## Which of the crystals of four elements meets a set mean nearest-neighbour distance

Which of 9 crystals of four elements has a mean nearest-neighbour distance of 2.203 Å, within 0.030 Å? We calculate the mean nearest-neighbour distance one candidate at a time with PET-OMat-S in UPET. Known values of mean atomic mass for all candidates:

```
candidate,structure,mean atomic mass (u)
Sr2MnCoO5,P4/mmm,41.0
Cd3CoAgAu3,P4mm,136.9
MnInNiPt,F-43m,105.9
HgPt10Si2Pb,Pmmm,172.5
LiFeAsO4,Pnma,28.8
Zr4Co4Sb3As,P-43m,86.7
MgCr2P2O10,P1,23.3
MgSnTeC,R3m,70.7
Zn2Cd2SeS3,Pmm2,66.3
```

Earlier results for crystals of four elements show that those with a higher mean atomic mass mostly have a larger mean nearest-neighbour distance. This guides the choice of candidates.

1. We start with MnInNiPt, which gives 2.713 Å.
2. Above target, so we choose a lower mean atomic mass. LiFeAsO4 (28.8 u) gives 1.841 Å.
3. A linear estimate based on the last two results gives a mean atomic mass of about 60.8 u. Of the remaining crystals, Zn2Cd2SeS3 is closest at 66.3 u, and its result is 2.444 Å.
4. A straight line through the last two results puts the target at a mean atomic mass of about 51.3 u. Of the candidates left, Sr2MnCoO5 comes nearest with 41.0 u, and it gives 2.060 Å.

In short, no crystal was found for the target of 2.203 Å after four runs. Judging by the results and the search rule, the mean atomic mass should lie between 41.0 u and 66.3 u, and no candidate left untried lies there. The closest so far is Sr2MnCoO5's 2.060 Å.